## Screening crystals that contain indium by formation energy

Which of 10 crystals that contain indium has a formation energy of -2.842 eV/atom, within 0.100 eV/atom? Candidates are calculated one by one with PBEsol in VASP.

Mean nearest-neighbour distance of the candidates, from earlier calculations:

<table>
<tr><th>candidate</th><th>structure</th><th>mean nearest-neighbour distance (Å)</th></tr>
<tr><td>InAg6Au</td><td>P4/mmm</td><td>2.87</td></tr>
<tr><td>Al3Ga2InP6</td><td>Cm</td><td>2.37</td></tr>
<tr><td>InCd2</td><td>I4/mmm</td><td>2.87</td></tr>
<tr><td>InAg2Sb</td><td>P4/mmm</td><td>3.06</td></tr>
<tr><td>Sc2AlIn3N6</td><td>C2/m</td><td>2.18</td></tr>
<tr><td>Sr2TaInO6</td><td>C2/m</td><td>2.10</td></tr>
<tr><td>ZnGaInSe4</td><td>I-4</td><td>2.46</td></tr>
<tr><td>Al5InSb4As2</td><td>Cm</td><td>2.57</td></tr>
<tr><td>YSc2InO6</td><td>R32</td><td>2.07</td></tr>
<tr><td>In4GeSb2Te</td><td>I-42m</td><td>2.71</td></tr>
</table>

Earlier results on crystals that contain indium show a trend: where mean nearest-neighbour distance is larger, formation energy is mostly higher. Candidates are chosen with this in mind. Run 1, InCd2: 0.051 eV/atom. This is too high, so a crystal with a smaller mean nearest-neighbour distance comes next: YSc2InO6, whose mean nearest-neighbour distance is 2.07 Å. It gives -3.034 eV/atom. Line through the last two results: mean nearest-neighbour distance ≈ 2.12 Å. Nearest candidate left is Sr2TaInO6 at 2.10 Å. It gives -2.791 eV/atom. Target met. This crystal ends the search after three runs.